# The density of ScZnAlO4 (R3m) as the biaxial strain in the (0001) plane is varied

At which biaxial strain in the (0001) plane does the density of ScZnAlO4 (R3m) come to 4.24 g/cm³, within 0.01 g/cm³? We answered this with PBE calculations in CP2K 2026.2. Only -1, 0, +1 and +2 % are available as settings for the runs.

We started at +2 %. This gives 4.19 g/cm³.

The current result is too low. Because stretching a crystal usually lowers its density, the search moved to +1 %, which gave 4.24 g/cm³. This lies within the tolerance, which ends the search after two runs.